Selection by formation energy within a set of crystals that contain aluminium

The aim was to find, among 12 crystals that contain aluminium, a crystal whose formation energy equals −0.50 eV/atom to within 0.10 eV/atom. Each candidate was calculated in turn using PBE in VASP.

For reference, the previously calculated volume per atom of each candidate is given in the table.

```
candidate,structure,volume per atom (Å³)
Zr2AlFe3,P6_3/mmc,14.9
YAlO3,Cc,15.1
AlPb,R-3m,25.7
Al3Ga3As5N,Pmm2,21.3
La2MnAl2Rh,P2_1/m,21.6
Al13Co2Pb,Amm2,16.5
LaAl10Fe2,Cmcm,16.1
Al3B3Bi2SbAs3,Cm,22.1
Al4CdCuO8,F-43m,10.3
Y4AlGa3N8,Pm,15.1
YAlO3,cubic perovskite,10.2
TiAlIrRu,P4mm,14.2
```

Earlier data for crystals that contain aluminium suggest that the volume per atom and the formation energy vary together: where the volume per atom is larger, the formation energy is mostly higher as well. The choice of candidates followed this pattern. The search started with YAlO3 (cubic perovskite), yielding −3.20 eV/atom. Since the value was too low, La2MnAl2Rh was calculated next, its volume per atom of 21.6 Å³ being larger. The result was −0.44 eV/atom. This crystal thus satisfies the target of −0.50 eV/atom and concludes the search.